Finding the biaxial strain in the (0001) plane that gives SiGe9 (R3m) a target volume per atom

We want to find the biaxial strain in the (0001) plane at which SiGe9 (R3m) has a volume per atom of 23.314 Å³, to within 0.030 Å³, using PBE in CP2K 2026.2. Because runs can only be done at -1.5, -1, -0.5 and 0 %, the question has to be settled at one of these settings.

The first run, at 0 %, gives 23.727 Å³.

Our current value is too high. Physics points the way here: stretching a crystal usually gives it more volume. Following that, we moved to −1 % and obtained 23.321 Å³.

This meets the tolerance, and the search is finished.